We have 9 crystals of space group Cm. We want one with an effective hole mass of 0.264 mₑ, give or take 0.040 mₑ. Each candidate is calculated in turn, using mBJ in VASP. The structures used here were not relaxed with the same method. They had been relaxed with PBE first. Earlier calculations give the band gap of each candidate. They are listed below.

| candidate | band gap (eV) |
|---|---|
| Al4GaIn3As2P6 | 1.837 |
| MgPb4Te2Se3 | 1.303 |
| Ga5Sb2As2P | 0.780 |
| Si2Ge | 1.084 |
| Al5Sb2As2P | 1.540 |
| Cd3TeSeS | 1.188 |
| K6BiSbS8 | 2.015 |
| Ti2SnPb3O9 | 2.918 |
| CaZnCd2O4 | 2.449 |

Among crystals of space group Cm, a larger band gap mostly goes with a larger effective hole mass. This guides our choice.

First up: Cd3TeSeS. We get an effective hole mass of 0.407 mₑ. Since the value exceeds the target, the next candidate should have a smaller band gap. This is Si2Ge, at 1.084 eV, which yields 0.236 mₑ. This crystal is the one we were looking for.